The aim here is to find the biaxial strain in the (0001) plane at which the volume per atom of BeF2 (P3_121) comes to 11.1 Å³, within 0.1 Å³. Each step is a PBEsol calculation run in VASP 6.6.1. Calculations are available only at -0.75, 0, +0.75 and +1.5 %, so the answer has to be one of these settings.

A first calculation at 0 % yields 11.3 Å³. At present the result is too high. We know that stretching a crystal usually gives it more volume, and this points towards -0.75 %. That setting gives 11.1 Å³. This lies within the tolerance, so 11.1 Å³ counts as reached after two runs in total.